Here we look for a crystal with a lattice parameter a of 6.1461 Å, within 0.0500 Å, among 9 crystals with the fluorite structure. One candidate at a time is calculated with PBEsol using the unnamed plane-wave code. To guide the choice, the table below gives the known mean atomic mass for every candidate.

| candidate | mean atomic mass (u) |
|---|---|
| HfBr2 | 113 |
| CoSi2 | 38 |
| GaIn2 | 100 |
| TiCl2 | 40 |
| AlGa2 | 55 |
| ZrCl2 | 54 |
| CaSi2 | 32 |
| NiSi2 | 38 |
| HgF2 | 80 |

Earlier results for crystals with the fluorite structure show that those with a higher mean atomic mass mostly have a larger lattice parameter a. We can use this to guide the choice.

First on the list is ZrCl2, which gives a lattice parameter a of 6.2157 Å. Because the result is too high, we choose TiCl2, whose mean atomic mass of 40 u is lower. Its result is 6.1179 Å. That value is close enough to the target of 6.1461 Å, and this crystal is the one the search was after. It took two runs.